Search over 11 point defects in crystals that contain cadmium. Target substitution energy: 0.861 eV within 0.200 eV. Each candidate is a separate SevenNet-0 calculation in SevenNet. For each candidate, the distance to the site's neighbours is already known from earlier calculations. The values are:

```
candidate,crystal structure,defect,mean distance to neighbours (Å)
Cd2SnO4,Pbam,"Bi-doped, cell of 28 atoms",2.225
Mg2ZnCdO4,Cm,"La-doped, cell of 32 atoms",2.289
Na2CdSiO4,C222_1,"Ge-doped, cell of 32 atoms",1.782
CdTe,wurtzite,"V-doped, cell of 36 atoms",2.670
MgZn6CdO8,Cm,"P-doped, cell of 32 atoms",2.371
Zn3CdHg4Te8,R3m,"Au-doped, cell of 48 atoms",2.719
HgCdTe2,R3m,"In-doped, cell of 28 atoms",2.884
Cd3TeSeS,P3m1,"P-doped, cell of 24 atoms",2.504
MgCdS2,R-3m,"Ga-doped, cell of 28 atoms",2.628
Ga3InCd2O8,R-3m,"N-doped, cell of 28 atoms",2.071
MgZnCdO3,P3m1,"N-doped, cell of 24 atoms",2.245
```

Among point defects in crystals that contain cadmium, a larger distance to the site's neighbours mostly goes with a lower substitution energy. This is known from earlier results. The search uses it to pick candidates. N-doped MgZnCdO3 is calculated first. It gives 3.972 eV. Too high. So the next pick has a larger distance to the site's neighbours. Au-doped Zn3CdHg4Te8, with 2.719 Å, gives -0.007 eV. Drawing a straight line through the last two results gives a distance to the site's neighbours of about 2.616 Å. Ga-doped MgCdS2, at 2.628 Å, is the nearest candidate left. Its result is 0.464 eV. By a straight line through the last two points, the target lies at a distance to the site's neighbours of about 2.551 Å. The next pick is P-doped Cd3TeSeS (2.504 Å), which gives 1.031 eV. The target was 0.861 eV. This crystal meets it. No further candidates are needed.